# Screening of crystals that contain sulfur for a target volume per atom

The question was which of 12 crystals that contain sulfur would reach a volume per atom of 22.3 Å³, to within 0.4 Å³. To answer it, the volume per atom was calculated for one candidate after another with MS0, using VASP 6.6.1. The following table lists the candidates with their mean atomic mass, which did not need to be calculated.

```
candidate    structure  mean atomic mass (u)
Li3PS4           I-42m                 22.50
Hg4Se3S          P-43m                133.92
ZrS             P4/nmm                 61.64
Zn4Se3S          P-43m                 66.31
ZrS          NiAs type                 61.64
Zn2HgS3            R3m                 71.25
Na2ZnSnSe3S         Cm                 62.38
Cd4Se3S          P-43m                 89.83
Cu3PS4           I-42m                 43.73
ZrS           wurtzite                 61.64
Zn2Hg2TeS3        P3m1                 94.47
Au3PS4           I-42m                 93.77
```

The choice was guided by earlier results for crystals that contain sulfur, in which a higher mean atomic mass was mostly found together with a larger volume per atom.

The first calculation was for Hg4Se3S, and the result was 28.4 Å³.

The value was too high. The next candidate therefore had a lower mean atomic mass: Cd4Se3S, with 89.83 u, which gave 28.1 Å³.

To bring the value down, a candidate with a lower mean atomic mass was needed. The choice was Cu3PS4, at 43.73 u, and its result was 17.1 Å³.

From a straight line through the last two results, the target corresponded to a mean atomic mass of about 65.52 u. Among the candidates left, Zn4Se3S was nearest at 66.31 u. Its result was 22.0 Å³.

Since this was close enough to 22.3 Å³, this crystal was the one looked for and the search ended after four runs.